Sought is the one among 14 crystals of two elements whose mean nearest-neighbour distance equals 1.97 Å within 0.04 Å. Each candidate is calculated in turn with r2SCAN+SOC using the unnamed plane-wave code. The mean atomic mass, already known, is listed for each candidate below.

| candidate | mean atomic mass (u) |
|---|---|
| BiO2 (C2/c) | 80 |
| CuAg3 (Cu3Au type) | 97 |
| Cu2Sb (P4/nmm) | 83 |
| Nb5Mo3 (P4/mmm) | 94 |
| TaNb3 (Fm-3m) | 115 |
| AgPt7 (Fm-3m) | 184 |
| VP (P6_3/mmc) | 41 |
| Zr3C2 (P-3m1) | 60 |
| NaIn (Fd-3m) | 69 |
| GaAs (zinc blende) | 72 |
| W18O49 (P2/m) | 61 |
| LuAl3 (P6_3/mmc) | 64 |
| TcO3 (ReO3 type) | 36 |
| AlSe (rock salt) | 53 |

Guiding the choice is a trend seen in earlier results for crystals of two elements: a higher mean atomic mass mostly goes with a larger mean nearest-neighbour distance.

For Cu2Sb, the first candidate, the result is 2.59 Å.

This is too high, so a crystal with a lower mean atomic mass comes next: TcO3, whose mean atomic mass is 36 u. It gives 1.87 Å.

The last two results, joined by a straight line, point to a mean atomic mass of about 43 u. Taking VP (41 u), the closest remaining, gives 2.37 Å.

After three runs, the search ends without a match. The results and the guiding rule place the mean atomic mass of the wanted crystal between 36 u and 41 u, but no candidate not yet tried lies in that interval. Closest result: TcO3, with 1.87 Å.